Looking through crystals that contain lithium for the right elastic constant C44

To find which of 11 crystals that contain lithium reaches an elastic constant C44 of 69.62 GPa (within 2.00 GPa), I calculated candidates one after the other using PET-MAD-S 1.6 in UPET 0.3.1.

For each candidate, the volume per atom is known from previous calculations:

```
candidate,structure,volume per atom (Å³)
LiAl2AgTe4,I-4,30.2
Li2HfWO6,P4/m,11.5
Li4NF,I4_1/a,9.6
Li3TlSe3,Pm-3m,24.5
Li6WGeS8,P-42m,26.7
Li4AsH,I4_1/a,15.3
Ac4LiHgGe2,R-3m,30.4
LiMg2GaS4,I-42m,21.5
Li8TiO6,P6_3cm,9.4
LiCuHBr,R3m,16.7
Li2HfWS6,R3,19.3
```

To choose, I relied on what earlier results show for crystals that contain lithium: where the volume per atom is larger, the elastic constant C44 is mostly lower. The first candidate was Li4NF, and its elastic constant C44 came out as 34.48 GPa. Too low, so I picked Li8TiO6, whose volume per atom of 9.4 Å³ is smaller. Its result was 70.32 GPa. That matches the target of 69.62 GPa, so the search among the crystals ended here after two runs.